A search of crystals that contain yttrium for a specified effective electron mass

From 15 crystals that contain yttrium, a crystal is to be identified whose effective electron mass is 1.0 mₑ, within 0.1 mₑ. The effective electron mass is obtained one candidate at a time from PBE calculations in CP2K 2026.2. Earlier calculations give the following values of band gap for the candidates.

```
candidate	band gap (eV)
LaYBr3Cl3 (P-6)	3.545
YAl4N5 (Immm)	1.590
YInN2 (C2/m)	0.424
YAlGaN3 (Imm2)	1.361
YTaO4 (Pmn2_1)	4.405
LaYH2O4 (P-1)	4.006
YSc2AlN4 (P2/m)	0.300
Y3Sc2InN6 (Cm)	0.505
Y2Si2O7 (C2/m)	4.859
LuYAl2O6 (P-3m1)	3.501
NaYZr2O6 (Amm2)	3.404
YAlN2 (R-3m)	0.706
Y4PClO4 (P2/m)	1.344
YGa2InN4 (P-42m)	0.790
LaY2AlO6 (P3m1)	3.044
```

Earlier results for crystals that contain yttrium show that those with a larger band gap mostly have a larger effective electron mass. This guides the choice of candidates.

1. The first crystal calculated is YAl4N5, with a result of 0.5 mₑ.
2. The result lies below the target. The next choice is therefore YTaO4, whose band gap of 4.405 eV is larger. Its result is 1.0 mₑ.

The search is thus complete: this crystal meets the requirement within the tolerance.